Exercise: screening crystals that contain calcium by minimum direct gap

Calculations with WC in GPAW, one candidate at a time, are used to find which of 9 crystals that contain calcium has a minimum direct gap of 1.905 eV, within 0.100 eV. The atomic positions and cell shapes come from an earlier relaxation with r2SCAN. The mean atomic mass is already known for every candidate, as listed below.

| candidate | structure | mean atomic mass (u) |
|---|---|---|
| CaMg2Bi2 | P-3m1 | 101.3 |
| CaC2 | I4/mmm | 21.4 |
| Ca2TiSnO6 | Fm-3m | 34.3 |
| Ca2SnPbO6 | Fm-3m | 50.2 |
| SrCaSn2O6 | P4/mmm | 46.1 |
| CaZrHfPbO6 | F-43m | 61.3 |
| Ca3PbF8 | Pm-3m | 40.0 |
| SrCaGaSbO6 | I-4 | 41.5 |
| CaBe2As2 | P-3m1 | 41.6 |

For crystals that contain calcium, earlier results suggest that the minimum direct gap tends to be smaller when the mean atomic mass is higher. We let this guide the search. For the first candidate, CaC2, we obtain a minimum direct gap of 2.310 eV. The result is above the target. The next candidate should have a higher mean atomic mass, so we take Ca2TiSnO6 (34.3 u) and obtain 3.186 eV. Here the guide fails, since Ca2TiSnO6 moved away from the target. The mean atomic mass is only part of the story, so we keep searching. We are above the target, so we move to Ca2SnPbO6, with a higher mean atomic mass of 50.2 u. Its result is 0.207 eV. The linear estimate from the last two results is a mean atomic mass of about 41.1 u. We take SrCaGaSbO6, whose mean atomic mass of 41.5 u is nearest, and obtain 1.890 eV. That matches the target of 1.905 eV, and the search is complete.